We look for the biaxial strain in the (0001) plane that brings the elastic constant C11 of Zn2TeS (P3m1) to 112.0 GPa, within 0.7 GPa, using PBEsol calculations in Quantum ESPRESSO. Only the settings -3, -2, -1 and 0 % are available for runs.

Starting at 0 %, the result is 97.4 GPa. An extreme setting was tried first, and its value is too low. The search therefore moves to the remaining side, starting with -2 %, which yields 108.3 GPa.

A straight line through the last two runs reaches the target at about -2.7 %. The nearest available setting is -3 %, which gives 112.3 GPa. This matches the target of 112.0 GPa within the tolerance, so the search ends after three runs.

In order, the runs were as follows.

```
strain (%),C11 (GPa)
0,97.4
-2,108.3
-3,112.3
```